This brief records a search for the pressure that brings the density of TiSi2O6 (C222) to 2.32 g/cm³, to within 0.01 g/cm³, using PBEsol as implemented in GPAW. Calculations are available only at the following settings: 0, 2, 4 and 6 GPa.

The run at 4 GPa returns 2.41 g/cm³. At this stage the result is too high. It is known that pressure raises the density. The search therefore moves to 2 GPa, where the value is 2.37 g/cm³. A straight line through the last two runs reaches the target at about -0.5 GPa. The nearest available setting, 0 GPa, gives 2.32 g/cm³. This meets the target within the tolerance. The search concludes after three runs.